## A search over the biaxial strain in the (001) plane for a target minimum direct gap of Na3CuO2 (Ibam)

We seek the biaxial strain in the (001) plane at which Na3CuO2 (Ibam) has a minimum direct gap of 1.41 eV. A deviation of 0.01 eV is accepted. The minimum direct gap is calculated with PBEsol, using VASP. Runs are possible at -2.4, -1.6, -0.8 and 0 %, and at no other setting.

The first setting is 0 %. It gives 1.32 eV. The value from the first run is too low. That run used the outermost setting, so nothing lies further in that direction. We therefore turn to -0.8 %, and obtain 1.41 eV. That value falls within the tolerance, and the search stops here.